### Locating a target maximum zone-centre phonon frequency without LO shift among crystals that contain tin

The search is for a crystal among 9 crystals that contain tin whose maximum zone-centre phonon frequency without LO shift is 807 cm⁻¹, within 20 cm⁻¹. Candidates are calculated one at a time with SevenNet-l3i5 in SevenNet.

Earlier calculations give the volume per atom of each candidate, as listed below.

```
candidate	volume per atom (Å³)
CdSn2S3 (P-3m1)	23.6
CaZrCu2Sn2 (R3m)	21.6
SiGeSn2 (P-4m2)	28.0
SrAl2SnO6 (R32)	10.7
Ni3CuSn2 (P6/mmm)	16.5
BaCuSnSe4 (I4mm)	27.8
CoRu5Sn6 (C2/m)	19.4
BaNiWSnO6 (F-43m)	13.3
Sr2RuSnO6 (I4/m)	13.2
```

Among crystals that contain tin, a larger volume per atom has mostly gone together with a lower maximum zone-centre phonon frequency without LO shift in earlier results, and the choice of candidates follows this trend.

The search starts with BaCuSnSe4, which gives 222 cm⁻¹. This is too low, so a crystal with a smaller volume per atom comes next: BaNiWSnO6, with a volume per atom of 13.3 Å³. It gives 800 cm⁻¹. The value matches 807 cm⁻¹ within the tolerance, so this is the crystal sought.